**Dependence of the volume per atom of TiAl (P4/mmm) on isotropic strain**

The aim is to find the isotropic strain at which the volume per atom of TiAl (P4/mmm) reaches 14.69 Å³, within 0.09 Å³. Calculations with LDA in the unnamed code are used to answer this. Calculations are available only at -3, -2, -1.5, -1, -0.5, 0, +1, +1.5, +2.5 and +3 %, so the question can be answered only for these settings.

The first run, at 0 %, gives 15.31 Å³. Given that a stretched lattice has more volume per atom, and that the present value is too high, the setting -1 % follows. Its result is 14.86 Å³. A straight line through the last two runs reaches the target at about -1.38 %. The nearest available setting is -1.5 %, which gives 14.63 Å³. Since the target of 14.69 Å³ is met within the tolerance, the search stops here.